We want the share of N replaced by C at which Hf3Nb5N8 (Amm2) has a lattice parameter c of 12.809 Å, to within 0.008 Å. The runs use r2SCAN in VASP. The available settings are 0, 25, 62.5, 87.5 and 100 %. There are no runs at any other setting.

Starting point: 62.5 %, which gives 12.765 Å.

Too low, and one run alone gives no direction. At 87.5 % the result is 12.814 Å.

This lies within the tolerance of the target, and the search is done.

For exactly 12.809 Å, interpolation between runs gives about 84.9 %.